Among 11 crystals that contain aluminium, we look for a band gap of 0.41 eV, within 0.10 eV. One candidate at a time, PBEsol calculations in PySCF give the band gap. We relax the crystal structures with PBE before these calculations. The known mean atomic mass of every candidate appears in the following table.

| candidate | structure | mean atomic mass (u) |
|---|---|---|
| ScAl2InO6 | P-3m1 | 31 |
| Al4SbAsP2 | Amm2 | 46 |
| ScAl2GaO6 | P-3m1 | 26 |
| Al2Ru3W3Si | P-6 | 104 |
| ScAlN2 | P-4m2 | 25 |
| AlInP2 | R3m | 51 |
| AlBN2 | P-4m2 | 16 |
| Al2CoRu | Heusler | 53 |
| AlRu3W3Si2 | P-62m | 104 |
| AlCuTe2 | I-42d | 86 |
| Al2CoCu | Heusler | 44 |

Earlier results for crystals that contain aluminium suggest a rule of thumb. If the mean atomic mass is higher, the band gap is mostly smaller, and this steers the search. We begin with Al2CoRu and obtain a band gap of 0.00 eV. The result is too low. Next comes Al4SbAsP2, whose mean atomic mass is lower at 46 u, and it yields 0.42 eV. This crystal matches the target of 0.41 eV, and the search ends.